At which share of Si replaced by Ge does the lattice parameter a of PtSi2 (fluorite) come to 5.86 Å, within 0.01 Å? Calculations with rMS-RPBEl in VASP are used to answer this. Calculations are available only at the following settings: 0, 37.5, 62.5, 75 and 100 %.

The first setting tried is 62.5 %, and the value there is 5.93 Å. This is too high, and one run does not show which way to move, so a second run is made at 0 %. It gives 5.77 Å.

A linear estimate based on the last two runs gives about 35 %. Taking the nearest available setting, 37.5 %, the result is 5.85 Å. As this falls within the tolerance, the search is complete.